Search among films that contain cadmium for a given ionisation energy

Which of these 11 films that contain cadmium reaches an ionisation energy of 5.5 eV within 0.1 eV? Running them in turn with PBE in GPAW 26.7.0. Relaxation was done separately, with r2SCAN.

Band gap of the candidates, from earlier calculations:

| candidate | crystal structure | film | band gap (eV) |
|---|---|---|---|
| ZnCd2Te3(100) | Imm2 | 4.5 Å | 2.3 |
| CdSiBi2(110) | I-42d | 11.5 Å | 0.2 |
| CdO(110) | zinc blende | 10.8 Å | 0.4 |
| Cd2PI(11-20) | P3m1 | 6.5 Å | 1.5 |
| Tl2CdGeTe4(100) | I-42m | 12.5 Å | 0.8 |
| HgCdTe2(11-20) | P3m1 | 11.5 Å | 1.0 |
| KCdSb(100) | P4/nmm | 19.2 Å | 0.3 |
| MgCd2Te2Se(010) | Cm | 11.2 Å | 1.7 |
| CsCdBr3(10-10) | P6_3/mmc | 19.8 Å | 3.0 |
| ZnCdTeSe(11-20) | R3m | 8.6 Å | 1.5 |
| MgCdSeS(11-20) | P3m1 | 4.2 Å | 2.9 |

Among films that contain cadmium, earlier results link a larger band gap to a higher ionisation energy in most cases. The choice follows this.

KCdSb(100) first. Result: 3.2 eV. This is below the target, so a crystal with a larger band gap is next: CsCdBr3(10-10), with 3.0 eV. It gives 5.7 eV. Linear estimate for band gap: 2.8 eV. MgCdSeS(11-20) is closest among those left, with 2.9 eV. Value 6.4 eV. Result for MgCdSeS(11-20) went the wrong way. Band gap alone does not decide it. Continuing. Over target, so smaller band gap next. Candidate MgCd2Te2Se(010), band gap 1.7 eV. Result: 5.6 eV. This crystal is the one we wanted. Search done after four runs.